We calculate the volume per atom of HfO2 (P4_2/nmc) with PW91 in Quantum ESPRESSO at several values of the biaxial strain in the (001) plane until it equals 11.102 Å³ within 0.020 Å³. The available settings are -3, -2, -1 and 0 %, and no others.

First, at 0 %, the result is 11.261 Å³.

The value is too high. Since stretching a crystal usually gives it more volume, the next setting is −1 %, which gives 11.096 Å³. This is within the tolerance of the target, so the search ends.